**Searching crystals of three elements for a target Debye temperature**

The aim is to find, among 10 crystals of three elements, a crystal with a Debye temperature of 375.5 K, accepted within 20.0 K. Each candidate is calculated separately with PBEsol, using the unnamed plane-wave code.

Earlier calculations provide the volume per atom for every candidate, as shown in the following table.

```
candidate         volume per atom (Å³)
PdPtBr4 (Pc)                      26.9
HfTaMo4 (Cmmm)                    16.4
Hg4SeS3 (Pmm2)                    26.2
TiWGe2 (P4mm)                     15.3
TaSiC2 (R3m)                      12.1
Ba2SrF6 (P-3m1)                   18.2
TaRuGe (P4/nmm)                   15.6
ZrHfS4 (I-4m2)                    22.8
TiAlCo2 (P4/mmm)                  12.0
Ti3AlC (Pm-3m)                    14.2
```

Previous results for crystals of three elements point to a common trend, in which candidates with a larger volume per atom mostly have a lower Debye temperature. This trend is used to pick the next candidate.

Starting with Hg4SeS3, the calculated Debye temperature is 158.2 K. The result is below the target. The search therefore moves to a crystal with a smaller volume per atom, Ba2SrF6 (18.2 Å³), which gives 300.6 K. From the last two points, a straight line predicts a volume per atom of roughly 14.0 Å³. The nearest remaining crystal is Ti3AlC, with 14.2 Å³. It yields 685.4 K. The last two results, joined by a straight line, meet the target at a volume per atom of about 17.4 Å³. Of the remaining crystals, HfTaMo4 (16.4 Å³) is closest. It gives 382.4 K. This value matches 375.5 K within the tolerance, so this crystal is the one that was looked for.